Calculations with HSE06@PBE in GPAW 26.7.0 are made for one candidate at a time to find which of 10 films with (100) faces has an ionisation energy of 5.3 eV to within 0.1 eV. Prior to these calculations, all structures had been relaxed with PBEsol. For each candidate, the band gap from earlier calculations is as follows.

```
candidate,crystal structure,film,band gap (eV)
Al2InAs3(100),I-4m2,4.1 Å,2.26
GaIn2P3(100),I-4m2,10.1 Å,1.59
Cd2HgF6(100),Immm,7.7 Å,4.13
GeSnO4(100),Cmmm,6.5 Å,2.69
Ba2ZrS4(100),I4/mmm,7.4 Å,2.02
Ga2InAs2P(100),Imm2,6.1 Å,0.86
Al2BSbAs2(100),Imm2,7.8 Å,1.38
SrBrF(100),P4/nmm,8.4 Å,5.45
Zn2HgSe3(100),Imm2,6.1 Å,2.34
HfO2(100),P4_2/nmc,3.6 Å,5.65
```

Guiding rule, from earlier results for films with (100) faces: the band gap and the ionisation energy mostly rise together, so a larger band gap points to a higher ionisation energy.

First candidate: Zn2HgSe3(100). Calculated ionisation energy: 6.2 eV.

The result is too high. Al2BSbAs2(100), with a smaller band gap (1.38 eV), follows and gives 5.6 eV.

Linear estimate from the last two points: band gap about 0.90 eV. The closest remaining candidate is Ga2InAs2P(100), at 0.86 eV, which yields 5.4 eV.

This crystal meets the target, and no further candidates need to be checked.